What we set out to find was the biaxial strain in the (001) plane that brought the in-plane stress of LiGaSeS (I2_12_12_1) to -0.30 GPa within 0.06 GPa, using PBEsol calculations in GPAW. Only the settings -1.5, -0.75, +0.75 and +1.5 % are admissible for the calculations.

We started at +0.75 % and got 0.28 GPa. At this point the value was too high. We knew that more stretching needs more tensile stress, so we moved to -0.75 %, which gave -0.30 GPa. That landed within the tolerance, which ended the search.